The question addressed here is which of 11 films with (110) faces has an ionisation energy of 4.80 eV, within 0.10 eV. The ionisation energy is calculated for one candidate at a time with LDA in GPAW 26.7.0. The calculations rest on crystal structures obtained beforehand by relaxation with PBE.

For each candidate the band gap is known from prior calculations, as set out below.

| candidate | crystal structure | film | band gap (eV) |
|---|---|---|---|
| GeSnO4(110) | I4_1md | 9.4 Å | 1.38 |
| SiSe2(110) | I-42d | 10.6 Å | 1.88 |
| SiO2(110) | C222_1 | 13.2 Å | 1.59 |
| GaCuSe2(110) | I-42d | 6.0 Å | 0.76 |
| CdTe(110) | zinc blende | 7.0 Å | 1.31 |
| SiS2(110) | – | 10 Å, S at the surface | 2.38 |
| Al2B5N7(110) | – | 9 Å, Al at the surface | 0.24 |
| SrCa2Br2F4(110) | – | 10 Å, Br at the surface | 3.89 |
| LiAgF2(110) | Pmn2_1 | 8.5 Å | 1.64 |
| CdS(110) | zinc blende | 8.4 Å | 1.46 |
| InSb(110) | zinc blende | 9.3 Å | 0.61 |

Earlier results for films with (110) faces show that those with a larger band gap mostly have a higher ionisation energy, and this tendency guides the choice of candidates.

The first candidate is SiS2(110), and its ionisation energy comes out at 6.55 eV.

The value lies above the target. The next candidate is therefore CdTe(110), with a smaller band gap of 1.31 eV, and its calculation yields 5.52 eV.

Joining the last two results by a straight line indicates a band gap of roughly 0.56 eV for the target. The nearest remaining candidate is InSb(110) (0.61 eV), which gives 4.79 eV.

This crystal thus satisfies the condition of the search, which ends here.